### Crystals of four elements screened by volume per atom

Which of 12 crystals of four elements has a volume per atom of 17.0 Å³, within 0.7 Å³? The volume per atom is calculated with PBE in VASP 6.6.1, one candidate at a time.

The table below gives the mean atomic mass of each candidate, known in advance.

| candidate | mean atomic mass (u) |
|---|---|
| Al3InSb2P2 (Pm) | 62.7 |
| TaNb4W8Mo (Amm2) | 151.4 |
| Na2Al3AgO6 (C2/m) | 27.6 |
| LaZrGa2Pb2 (Amm2) | 130.7 |
| MgMn6Ga2Sn4 (P6/mmm) | 74.5 |
| CaCoCO2 (P4/mmm) | 28.6 |
| LaTmMn2Ag4 (Cmcm) | 106.1 |
| Al3In3As4P2 (C222) | 65.6 |
| Al2In3Sb3P2 (Imm2) | 82.6 |
| ZrHfCr2N4 (P2/m) | 53.7 |
| Ga2FeCo3Mo2 (Pn-3m) | 70.5 |
| K2NaNb3Se9 (P3m1) | 72.7 |

For crystals of four elements, earlier results show that the volume per atom is mostly larger where the mean atomic mass is higher. This helps in choosing which candidate to try.

For a start, LaTmMn2Ag4 is taken. Its volume per atom is 22.0 Å³.

That is too high, so the next candidate has a lower mean atomic mass: Al2In3Sb3P2, with 82.6 u. It gives 29.7 Å³.

The value for Al2In3Sb3P2 moved the wrong way. The rule of thumb based on the mean atomic mass is only a guide, and the search continues. Since the value is too high, Na2Al3AgO6 is chosen next for its lower mean atomic mass, 27.6 u. It gives 10.2 Å³.

By a linear estimate from the last two results, the target lies near a mean atomic mass of 46.8 u. The closest candidate left is ZrHfCr2N4 (53.7 u). It gives 10.3 Å³.

Since the value is too low, MgMn6Ga2Sn4 is chosen next for its higher mean atomic mass, 74.5 u. It gives 16.8 Å³.

This is the crystal the search was aiming for.